We ask at which share of B replaced by Ga the band gap of AlB3N4 (Amm2) reaches 2.45 eV, within 0.04 eV. PBEsol calculations in VASP answer this. Calculations are available only at 0, 33.3, 66.7 and 100 %.

The first run, at 100 %, gives 2.20 eV. The search began at an end of the available settings. That result falls short of the target. The next candidate is 33.3 %, on the only side left. It yields 2.99 eV.

A straight line through the last two points meets the target near 79 %. We take 66.7 %, the nearest setting, which gives 2.47 eV. This value is close enough to 2.45 eV. The search is complete after three runs.